Which of the 10 crystals of space group Imma has a formation energy of -0.57 eV/atom, within 0.10 eV/atom? We calculate the formation energy of one candidate after another with PBEsol in Quantum ESPRESSO 7.5. From earlier calculations, the volume per atom of each candidate is already known, and the values are listed below.

\begin{tabular}{lr}
\hline
candidate & volume per atom (Å³) \\
\hline
LaAlO3 & 10.83 \\
AlGaO3 & 9.17 \\
K2Li2TeS & 25.18 \\
HfVMn & 14.58 \\
Pb4Se3S & 27.49 \\
TiCrN2 & 8.89 \\
Pb4SeS3 & 26.33 \\
BaPbO3 & 15.69 \\
ScAlO3 & 9.49 \\
YAlO3 & 10.09 \\
\hline
\end{tabular}

Since earlier results for crystals of space group Imma show that a larger volume per atom mostly comes with a higher formation energy, we choose the next candidate with this in mind. We start with LaAlO3 and obtain a formation energy of -3.42 eV/atom. Since the result is below the target, we turn to a crystal with a larger volume per atom, namely Pb4Se3S (27.49 Å³). It gives -0.58 eV/atom. This is the crystal we were looking for, so the search ends here after two runs.